**Which of the crystals that contain gallium has the wanted band gap**

Among 11 crystals that contain gallium, we looked for one with a band gap of 1.49 eV, allowing 0.07 eV, and evaluated the candidates one by one with PBE+D3(BJ) in GPAW 26.7.0. We took structures that had already been relaxed with PBEsol.

We already had the mean atomic mass of each candidate, listed here.

```
candidate    structure  mean atomic mass (u)
Al4GaInP6         P3m1                    40
AlGa3As3P           Pm                    61
Al3GaO6             Pm                    25
AlGaIn2O6        P-6m2                    42
Al2Ga3InP6       P-4m2                    47
Al2GaSb3            Cc                    81
AlGaIn2O6           Pm                    42
Ga4BiSb3          Pmm2                   107
GaIn5Bi6         P-4m2                   158
Ga2InAs2P         Imm2                    73
Al7Ga2As6P3         Cm                    48
```

The choice is guided by earlier results for crystals that contain gallium, in which a higher mean atomic mass mostly came with a smaller band gap. The search began with GaIn5Bi6, with a result of 0.00 eV. Too low, so a lower mean atomic mass was needed next. Ga4BiSb3, with a mean atomic mass of 107 u, yields 0.00 eV. The value is below the target, and the next candidate therefore has a lower mean atomic mass. For Al2Ga3InP6, with 47 u, the result is 1.46 eV. This lies within the tolerance around the target of 1.49 eV, so this crystal is the one sought, found after three runs.